Mo2TeSeS2 (P3m1): the biaxial strain in the (0001) plane is sought at which the effective hole mass equals 1.271 mₑ within 0.020 mₑ. Runs use r2SCAN+rVV10 in VASP. The available settings are limited to -3, -2, -1 and 0 %.

The search begins at -3 %, with a result of 1.499 mₑ. Run one sat at the edge of the available settings and came out too high. With one side left to search, -1 % is next. Result: 1.127 mₑ. From a straight line through the two latest results, the target is expected near -1.8 %. At -2 %, the nearest setting available, the result is 1.276 mₑ. The target was 1.271 mₑ. This result is within tolerance, and the search stops here.